Screening of crystals of space group Cm for a chosen value of the formation energy

Which of 12 crystals of space group Cm reaches a formation energy of −0.4643 eV/atom within 0.0800 eV/atom? I address this with PBEsol calculations in VASP 6.6.1, one candidate after another.

The mean nearest-neighbour distance of each candidate is known from earlier calculations and is listed in the table below.

```
candidate       mean nearest-neighbour distance (Å)
Zn3Al2GaIn3O12                               1.9535
Cu5AuSn4Bi2                                  2.6282
ZrHfTi4N6                                    2.0991
Al2InAsP2                                    2.4066
KAgCl2                                       2.6420
AlIn5Sb6                                     2.7693
BaAg2GeSe3S                                  2.4893
BaSr3Sn2O8                                   2.1693
Ta5SbAs3                                     2.6577
Ga5SbAs2P2                                   2.4009
CdPbTe2                                      3.0614
Zn4SeS3                                      2.3350
```

Among crystals of space group Cm, a larger mean nearest-neighbour distance has mostly gone with a higher formation energy in earlier results, and I rely on this to choose among the candidates.

I begin with KAgCl2 and find a formation energy of −1.0941 eV/atom. With the result below the target, I move to AlIn5Sb6, whose mean nearest-neighbour distance of 2.7693 Å is larger. The calculation gives −0.0789 eV/atom. A linear estimate from the last two points gives a mean nearest-neighbour distance of about 2.7210 Å. I therefore calculate Ta5SbAs3, with 2.6577 Å the closest remaining, and get −0.4656 eV/atom. This crystal is the one sought, as its value is close enough to −0.4643 eV/atom to meet the tolerance.